# Finding the share of S replaced by Se that gives CuAg2C3S3N3 (Cm) the wanted formation energy

Let's find, for CuAg2C3S3N3 (Cm), the share of S replaced by Se at which the formation energy is 0.225 eV/atom, allowing 0.008 eV/atom either way. The calculations are done with r2SCAN in the unnamed plane-wave code. The runs available to us cover 0, 33.3, 66.7 and 100 %, and nothing in between.

The first run, at 33.3 %, gives 0.204 eV/atom.

This falls short of the target. One result alone doesn't tell us which way to go, so a second run at 66.7 % follows and gives 0.243 eV/atom.

Neither 33.3 % nor 66.7 % gets within the tolerance, even though 0.225 eV/atom lies between their results and they are neighbouring settings. So no setting fits. 66.7 % is the nearer one at 0.243 eV/atom, and a straight-line estimate gives about 51 %.